Tuning the mean nearest-neighbour distance of AlGaSbAs (P3m1) by biaxial strain in the (0001) plane

Calculations with PBEsol in VASP 6.6.1 were used to determine at which biaxial strain in the (0001) plane the mean nearest-neighbour distance of AlGaSbAs (P3m1) came to 2.519 Å, within 0.002 Å. Runs were possible at -2, -1, 0, +1 and +2 % and at no intermediate or further settings.

The first run, at 0 %, gave 2.509 Å.
The result up to this point had been too low. As stretching a crystal usually moves its atoms apart, +2 % lay on the side that should correct this, and it gave 2.530 Å.
Drawing a straight line through the last two results placed the target near +1.0 %. The closest setting available was +1 %, and it gave 2.520 Å.
This was within the tolerance, and the search ended there.

The table below collects every run from this section, in the order in which they were performed.

| strain (%) | mean nearest-neighbour distance (Å) |
|---|---|
| 0 | 2.509 |
| 2 | 2.530 |
| 1 | 2.520 |